Among 10 crystals that contain iron, we want the one that reaches a volume per atom of 10.98 Å³, within 0.10 Å³. We compute the volume per atom with PBEsol in Quantum ESPRESSO, one crystal after another. We start with what we have, the mean atomic mass of every candidate:

| candidate | structure | mean atomic mass (u) |
|---|---|---|
| Fe15Co | Pm-3m | 56.04 |
| FeCoNiPt | Pmmm | 92.14 |
| MnFe3Pd2Pt2 | Pmmm | 103.18 |
| VFeO3 | R3c | 30.96 |
| Mn2FeCo | Immm | 56.16 |
| MnFePt2 | Pmmm | 125.24 |
| GaFe2Au | P4/mmm | 94.60 |
| FeCo | Amm2 | 57.39 |
| MnFe3 | Cmmm | 55.62 |
| Fe2Pt | P-3m1 | 102.26 |

We lean on a trend from earlier results. In crystals that contain iron, the ones with a higher mean atomic mass mostly show a larger volume per atom, and that tells us where to look.

The first candidate is VFeO3, which gives 9.68 Å³. Since we're below the target, we try FeCo, with its higher mean atomic mass of 57.39 u. It gives 10.94 Å³. That matches what we want, so this crystal is our answer.